## Matching a target volume per atom within crystals that contain gallium

This entry records a search among 11 crystals that contain gallium for a volume per atom of 40.706 Å³, within 0.700 Å³. I run PET-OMat-S in UPET for one candidate at a time.

For each candidate the table gives the known mean atomic mass.

```
candidate     structure  mean atomic mass (u)
Cs2GaAuI6        P4/mmm                129.39
Ga4C3              R-3m                 44.99
Ga5InSb5N          Pmm2                 90.52
YGaIn2N4           Pmm2                 55.54
SrGaCuP2          I-4m2                 56.57
ScGa3N4           P-6m2                 38.77
GaN         zinc blende                 41.87
GaInBiP            Pmm2                106.12
ScGaO3              R3c                 32.54
GaInSb2            C222                107.02
GaCuPt     half-Heusler                109.45
```

For crystals that contain gallium, earlier results suggest that the volume per atom is mostly larger when the mean atomic mass is higher. I pick the next candidate with this in mind.

1. Starting with GaCuPt, I obtain a volume per atom of 16.198 Å³.
2. The result is too low. Next is Cs2GaAuI6, whose mean atomic mass is higher at 129.39 u, and it gives 40.628 Å³.

I stopped here, since this crystal fits the target of 40.706 Å³.